# A search among crystals that contain rhodium for a given mean nearest-neighbour distance

A mean nearest-neighbour distance of 2.410 Å, within 0.010 Å, is to be found among 10 crystals that contain rhodium. Calculations with PBEsol in GPAW are carried out for one candidate at a time.

The candidates are listed below together with their mean atomic mass, which is already known.

```
candidate         mean atomic mass (u)
TiRh (WC type)                   75.39
Rh5B4 (P6_3/mmc)                 61.98
RhSi (Pnma)                      65.50
TaCoRhRu (Pmmm)                 110.97
RhRu (C2)                       101.99
Li2AlRh (F-43m)                  35.94
AlRh3 (P-6m2)                    83.93
AlRh2 (I4/mmm)                   77.60
Rh2IrSn (I4/mmm)                129.19
Cd2RhW (Heusler)                127.89
```

Earlier results for crystals that contain rhodium show that those with a higher mean atomic mass mostly have a larger mean nearest-neighbour distance. This is used to guide the choice of candidates.

For the first candidate, AlRh2, the calculation gives 2.537 Å. Since the value exceeds the target, a candidate with a lower mean atomic mass is chosen, namely Rh5B4 (61.98 u). The calculation yields 2.122 Å. From a straight line through the two most recent results, a mean atomic mass of about 72.82 u is expected to meet the target. The next candidate is TiRh, whose mean atomic mass of 75.39 u comes closest, and the result is 2.640 Å. If the last two results are joined by a straight line, the target corresponds to a mean atomic mass of about 69.44 u. Among the remaining crystals, RhSi, at 65.50 u, lies nearest. It yields 2.415 Å. Since this value lies within the tolerance, the crystal is identified as the one that was sought, four runs having been made in all.